Search over biaxial strain in the (010) plane for a target density in In8AsP7 (Cm)

The target is a density of 4.88 g/cm³ ± 0.01 g/cm³ for In8AsP7 (Cm). The biaxial strain in the (010) plane is varied, and each setting is evaluated with PET-MAD-S 1.6 in UPET 0.3.1. The runs are restricted to the settings -3, -2, -1 and 0 %.

The search was started at -2 %, where a value of 4.94 g/cm³ was obtained. It is known that stretching a crystal usually lowers its density. Because the current value is too high, 0 % was chosen next, and it yielded 4.82 g/cm³.

From a straight line through the last two points, the target is expected at approximately -1.0 %, so the nearest available setting, -1 %, was used next, giving 4.88 g/cm³. The target is thus reached at -1 %, with 4.88 g/cm³, after three runs.